One candidate at a time, SevenNet-l3i5 calculations in SevenNet 0.13.0 give the density of 12 crystals that contain oxygen, until one reaches 3.76 g/cm³ within 0.20 g/cm³. Known values of the mean atomic mass for the candidates:

| candidate | structure | mean atomic mass (u) |
|---|---|---|
| La2ScAlO6 | R3 | 45 |
| Li2PbTeO6 | R3 | 44 |
| NaZnP2HO7 | P-1 | 22 |
| SrTi2SnO6 | P4/mmm | 40 |
| MgCdO2 | P4/mmm | 42 |
| NiSnO3 | R-3 | 45 |
| HfSiO4 | Cmmm | 45 |
| TiSn2O6 | C222 | 42 |
| TiVO4 | Cmmm | 27 |
| Sr2TaBiO6 | P4/mmm | 66 |
| GdAlO3 | C2/m | 46 |
| LaYNb2O8 | P2 | 45 |

For crystals that contain oxygen, earlier results show mean atomic masses and densities rising together in most cases, and the choice of candidates follows this.

We start with MgCdO2, which gives 5.83 g/cm³.

To lower the result, TiVO4 is chosen for its lower mean atomic mass of 27 u. It gives 4.29 g/cm³.

Linear estimation from the last two results suggests a mean atomic mass near 22 u. Among the remaining crystals, NaZnP2HO7 with 22 u is closest and gives 3.22 g/cm³.

No untried candidate has a mean atomic mass between 22 u and 27 u, the interval that the results and the search rule give for a target of 3.76 g/cm³. The search therefore stops here. The nearest value was 4.29 g/cm³, for TiVO4.